## Solution sheet: band gap of crystals of four elements

Which of 10 crystals of four elements has a band gap of 1.13 eV, within 0.10 eV? The band gap is calculated for one candidate at a time, with LAK in VASP 6.6.1. The geometries used here were relaxed with another method, PBEsol. Each candidate's mean atomic mass is known in advance. It is given below.

| candidate | structure | mean atomic mass (u) |
|---|---|---|
| AlIn2SbP2 | Imm2 | 73.39 |
| GaIn4Sb3As2 | R3m | 104.41 |
| LuYAl2O6 | R3 | 41.38 |
| Al3Ga2SbAs4 | R3m | 64.18 |
| Ta2W2CN3 | Cm | 97.95 |
| CsRbW4S12 | F-43m | 74.36 |
| HfTi2CN2 | Imm2 | 52.37 |
| CoPd2PtSi4 | Pm | 72.40 |
| Al3GaInSb5 | Imm2 | 87.43 |
| Zr2HfTiO8 | Amm2 | 44.73 |

We choose by mean atomic mass. For crystals of four elements, a higher mean atomic mass has mostly gone with a smaller band gap.

Start with Zr2HfTiO8. The result is 3.27 eV. The value is too high. A higher mean atomic mass should help, so we try AlIn2SbP2 (73.39 u). It gives 1.08 eV. The result meets 1.13 eV. This is the crystal we sought, found after two runs.